We want to find the number of layers at which the minimum direct gap of SnS2 (CdI2 type) reaches 1.78 eV, within 0.01 eV. To answer this, we run optB86b-vdW calculations in VASP 6.6.1. Before these calculations, the structures were relaxed with a different method, PBE+D3(BJ). For this question, results are available only for 1, 2, 3 and 4 layers.

A first run at 2 layers gives a value of 1.67 eV. The result falls short of the target, and we do not yet know which way to go. So we try 3 layers, where the value is 1.66 eV. Since the last change went in the wrong direction, we turn to 1 layer, on the opposite side. The result is 1.78 eV. This value is close enough to the target, so the search is finished.